## A target mean nearest-neighbour distance among crystals of space group Pm that contain arsenic

Which of 13 crystals of space group Pm that contain arsenic has a mean nearest-neighbour distance of 2.4764 Å, within 0.0200 Å? We calculate the mean nearest-neighbour distance for one candidate at a time with r2SCAN in the unnamed code.

The candidates and their known mean atomic mass are as follows.

<table>
<tr><th>candidate</th><th>mean atomic mass (u)</th></tr>
<tr><td>In2AsP</td><td>83.88</td></tr>
<tr><td>Al3SbAs2</td><td>58.76</td></tr>
<tr><td>Zr2As3S12N</td><td>44.77</td></tr>
<tr><td>In3SbAs2</td><td>102.68</td></tr>
<tr><td>GaB3Sb2AsP</td><td>56.45</td></tr>
<tr><td>AlGa2InSb2As2</td><td>84.33</td></tr>
<tr><td>GaIn3Sb2AsP</td><td>95.45</td></tr>
<tr><td>Al6In2As5N3</td><td>50.51</td></tr>
<tr><td>Ga4In4As7P</td><td>80.85</td></tr>
<tr><td>In4As3P</td><td>89.38</td></tr>
<tr><td>Al4As3P</td><td>45.46</td></tr>
<tr><td>AlGa2As2N</td><td>55.05</td></tr>
<tr><td>AlGa7As8</td><td>69.65</td></tr>
</table>

Looking at earlier results for crystals of space group Pm that contain arsenic, a higher mean atomic mass usually comes with a larger mean nearest-neighbour distance. The search makes use of this.

Our first calculation, for In2AsP, yields 2.5849 Å.

With the result above the target, we try AlGa7As8, whose mean atomic mass of 69.65 u is lower. Its result is 2.4512 Å.

The value falls short, so we move to Ga4In4As7P, with a higher mean atomic mass of 80.85 u, and obtain 2.4934 Å.

It therefore matches the target of 2.4764 Å, and the search is complete.